### Finding a wanted ionisation energy among films with (11-20) faces

This search asks which of 9 films with (11-20) faces reaches an ionisation energy of 6.568 eV, within 0.100 eV. The ionisation energy is computed for a single candidate at each step, with PBEsol in SIESTA. We took structures that had already been relaxed with PBE. Here is the band gap of each candidate, as found in earlier calculations.

| candidate | crystal structure | film | band gap (eV) |
|---|---|---|---|
| Cs2PtI3Cl3(11-20) | R3m | 12.1 Å | 1.11 |
| CdHgAsI(11-20) | R3m | 4.6 Å | 2.20 |
| Sc2CS(11-20) | P3m1 | 5.7 Å | 1.11 |
| MgTiO3(11-20) | R-3 | 7.6 Å | 2.75 |
| CaZn2Sb2(11-20) | P-3m1 | 9.0 Å | 0.90 |
| GaInP2(11-20) | P3m1 | 6.1 Å | 1.09 |
| Al5P3N2(11-20) | R3m | 5.4 Å | 0.61 |
| CsMgCl3(11-20) | P6_3/mmc | 14.9 Å | 4.88 |
| GeSn2Te2Se(11-20) | P3m1 | 6.5 Å | 0.61 |

We let earlier results for films with (11-20) faces guide the choice. In those, the ones with a larger band gap mostly have a higher ionisation energy.

For Sc2CS(11-20), the first candidate, we obtain 3.291 eV.

We need to go up, so we try a larger band gap: CsMgCl3(11-20) at 4.88 eV, which gives 6.515 eV.

That is a hit: CsMgCl3(11-20) gives 6.515 eV, close enough to 6.568 eV, found after two runs.